**Adjusting the biaxial strain in the (0001) plane to bring MgZnO2 (R-3m) to a target mean nearest-neighbour distance**

Search for the biaxial strain in the (0001) plane that brings the mean nearest-neighbour distance of MgZnO2 (R-3m) to 2.102 Å, within 0.002 Å, using PBEsol calculations in GPAW 26.7.0. Possible settings for the runs: -1, 0, +1 and +2 % only.

The first calculation, at 0 %, comes out at 2.112 Å.

−1 % next, because the value is too high and stretching a crystal usually moves its atoms apart. Result: 2.102 Å. Inside the tolerance, so search finished. Total: two runs.